Using SCAN+rVV10 in VASP 6.6.1, I searched for the strain along [110] under uniaxial stress at which the calculated volume per atom of HfSiO4 (F-43m) equals 22.472 Å³ to within 0.010 Å³. Calculations can be carried out only at the following settings: -2.4, -1.2, 0 and +1.2 %.

I began at -2.4 % and obtained 22.444 Å³. The value obtained so far was too low. Since stretching a crystal usually gives it more volume, I chose 0 % as the next setting, which gave 22.568 Å³. The runs at -2.4 % and 0 % fall on either side of the target. I therefore tried -1.2 %, in between, and found 22.510 Å³. Neither -2.4 % nor -1.2 % brought the result within the tolerance, although these adjacent settings bracket the target of 22.472 Å³. The best of the two is -2.4 %, at 22.444 Å³. By linear interpolation, the target would be met at approximately -1.9 %.